### Using the biaxial strain in the (0001) plane to reach a given density for WSe2 (P6_3/mmc)

The task is to find the biaxial strain in the (0001) plane at which WSe2 (P6_3/mmc) has a density of 9.72 g/cm³, within 0.03 g/cm³. The calculations are carried out with PBE+D3(BJ) in the unnamed plane-wave code. The set of available settings is limited to -3.6, -2.4, -1.2 and 0 %.

The first calculation is made at 0 % and gives 9.53 g/cm³. The current value is too low, and stretching a crystal usually lowers its density. This points towards -2.4 %, where the result is 9.91 g/cm³. From a straight line through the two most recent points, the target lies near -1.2 %. At -1.2 %, the nearest available setting, the result is 9.72 g/cm³. That is within the tolerance, so the search finishes after three runs.

All of the runs mentioned in this section are set out in the table below, in order of when they were carried out.

| strain (%) | density (g/cm³) |
|---|---|
| 0 | 9.53 |
| -2.4 | 9.91 |
| -1.2 | 9.72 |